The aim here is to find at which strain along [1-100] under uniaxial stress the uniaxial stress of HfWN2 (P-6m2) comes to 6.67 GPa, within 0.70 GPa. I answer this with PET-OMat-S calculations in UPET. Calculations can be carried out only at the following settings: -3, -1.5, +1.5 and +3 %.

I started the search at +1.5 %, which gave 3.43 GPa.

Given that more stretching needs more tensile stress, and that the value so far was too low, the appropriate next setting was +3 %. At this setting I found 6.94 GPa.

This lies within the tolerance around the target of 6.67 GPa, so I ended the search after two runs.

If I interpolate between the runs, I obtain about +2.88 % as the setting giving exactly 6.67 GPa.